Target: a lattice parameter c of 5.40 Å for InAlN2 (P3m1), within 0.02 Å. Calculations with PET-OMAD-S in UPET search over share of Al replaced by B. Available settings for runs: 0, 33.3, 66.7 and 100 %, and none in between.

Starting at 0 % gives 5.45 Å.

The first run used the extreme setting and gave a value that is too high, so only settings on one side remain. The next is 33.3 %, which gives 5.34 Å.

Between the neighbouring settings 0 % and 33.3 % the result passes 5.40 Å, yet neither result is within tolerance. Closest: 0 %, with 5.45 Å. Interpolating linearly gives about 15 %.